The task is to find a crystal with a formation energy of -0.48 eV/atom among 12 crystals that contain silicon. A result within 0.10 eV/atom counts. We run PBE+U in VASP, one candidate at a time.

Below is the known mean atomic mass of each candidate.

<table>
<tr><th>candidate</th><th>structure</th><th>mean atomic mass (u)</th></tr>
<tr><td>BaEu2Cu4Si16</td><td>I4/mmm</td><td>49.77</td></tr>
<tr><td>EuCu9Si4</td><td>I4/mcm</td><td>59.73</td></tr>
<tr><td>EuSiPbO4</td><td>P2_12_12_1</td><td>64.46</td></tr>
<tr><td>Na2NiSiO4</td><td>Pc</td><td>24.59</td></tr>
<tr><td>Cr2SiO5</td><td>Cmc2_1</td><td>26.51</td></tr>
<tr><td>Gd2Al6Au2Si3</td><td>I4mm</td><td>73.43</td></tr>
<tr><td>CsNiSiO4</td><td>P31c</td><td>40.53</td></tr>
<tr><td>Eu3Tl4Si6</td><td>P-3m1</td><td>110.92</td></tr>
<tr><td>GdRu2SiC</td><td>Cmcm</td><td>79.90</td></tr>
<tr><td>Li2Mn2Si2O7</td><td>Ama2</td><td>22.46</td></tr>
<tr><td>Gd4Rh4Si3</td><td>C2/c</td><td>102.26</td></tr>
<tr><td>Eu3Pd4Si2Ge2</td><td>Immm</td><td>98.45</td></tr>
</table>

We can use a trend seen in crystals that contain silicon. Those with a higher mean atomic mass mostly have a higher formation energy. We begin with Na2NiSiO4. Its calculated formation energy is -2.30 eV/atom. To bring the value up, the next candidate has a higher mean atomic mass: Gd2Al6Au2Si3 (73.43 u). The result is -0.42 eV/atom. So this is the crystal that matches the target of -0.48 eV/atom. The search ends.